Search over the biaxial strain in the (11-20) plane for a desired density of BaO (NiAs type)

This search looks for the biaxial strain in the (11-20) plane that brings the density of BaO (NiAs type) to 6.57 g/cm³, with a tolerance of 0.01 g/cm³, using PBEsol calculations run in VASP 6.6.1. The calculations are restricted to the following settings: -2.4, -1.6, -0.8 and 0 %.

The initial setting is -0.8 %, and it gives 6.46 g/cm³.

With the value too low, the choice of the next setting follows from the fact that stretching a crystal usually lowers its density. Accordingly, -2.4 % is tried next, and it yields 6.57 g/cm³. This is within the tolerance of the target, so the search ends here.